## Adjusting the pressure to reach a target Debye temperature in Pt2Si (I4/mmm)

Using PBEsol in VASP 6.6.1, I searched for the pressure at which the Debye temperature of Pt2Si (I4/mmm) equals 296 K, within a tolerance of 1 K. As it stands, we can compute results at 0, 2.5, 5 and 7.5 GPa and at no other settings.

The starting point was 0 GPa, where the result was 288 K.

5 GPa was tried next, because the first run, made at the end of the range of settings, gave a value that was too low and left candidates on one side only. It gave 296 K.

As this is within the tolerance, no further runs were needed. The search took two runs in total.